This search looks for the share of Zn replaced by Mg at which the Young's modulus of ZnO (zinc blende) comes to 114.7 GPa, within 1.0 GPa, using PET-OMat-S in UPET. We can run calculations only at 0, 25, 50, 75 and 100 %.

We start at 50 % and obtain 121.5 GPa.

To find the direction after a result above the target, we run at 25 % and obtain 115.1 GPa.

With the result inside the tolerance around the target of 114.7 GPa, the search finishes after two runs.